We sought the thickness of a hydrogen-capped film with (001) faces at which the electron affinity of Ge (diamond) reaches 3.62 eV, within 0.01 eV, using PBEsol calculations in GPAW. Calculations are available only at 5.7, 7.1, 8.5 and 10 Å.

The starting point was 7.1 Å, which gave 3.46 eV. The result fell short of the target. A second run at 5.7 Å was needed to see which way to move, and it gave 3.27 eV.

Since the last step led away from the target, the next run was placed at 8.5 Å in the opposite direction. It yielded 3.60 eV. The last step went the right way but not far enough, so the next run was at 10 Å, further on. It gave 3.62 eV. This lies within the tolerance of the target value. No further runs are needed.